# Target volume per atom of SbI3Cl8 (P-1) via control of share of Cl replaced by F

This search determines the share of Cl replaced by F that brings the volume per atom of SbI3Cl8 (P-1) to 32.1 Å³, within 0.5 Å³. Calculations use r2SCAN+D3(BJ)-ATM and are performed in the unnamed plane-wave code. Runs are available only at the following settings: 0, 37.5, 87.5 and 100 %.

First run: setting 37.5 %, result 30.3 Å³. Result too low. To establish the direction, the next run is at 100 %: 21.9 Å³. Reversing direction, the run at 0 % gives 32.0 Å³. This value lies within the tolerance around the target of 32.1 Å³, so the search stops here.